We have 9 crystals that contain ruthenium and want the one whose Debye temperature is 401.41 K, give or take 10.00 K. Each candidate is calculated separately with r2SCAN in the unnamed code. The table below gives the known mean atomic mass of each candidate.

```
candidate	structure	mean atomic mass (u)
AlRuO3	cubic perovskite	35.21
GaAgPtRu	F-43m	118.44
AlRu2Si	P4/mmm	64.30
RuTeSe	Pmn2_1	102.55
MnRu5Sn6	C2/m	106.05
Al4NiPtIrRu	Pmmm	81.87
VRuGe2	Heusler	74.32
ScRu	CsCl type	73.01
Zr2RuC	P6_3/mmc	73.88
```

Looking at earlier results for crystals that contain ruthenium, the ones with a higher mean atomic mass mostly show a lower Debye temperature, so the mean atomic mass serves as a guide in the choice. The calculation for GaAgPtRu, the first candidate, gives 259.55 K. We are below the target, so I chose RuTeSe, which has a lower mean atomic mass (102.55 u). The calculation gives 374.91 K. Too low. A lower mean atomic mass should help, so Al4NiPtIrRu is next, with a mean atomic mass of 81.87 u, and it gives 439.00 K. Result after three runs: no crystal found. What we computed and the rule behind the search both point to a mean atomic mass between 81.87 u and 102.55 u for the crystal we are after. Every untried candidate falls outside that range. The closest was RuTeSe, at 374.91 K.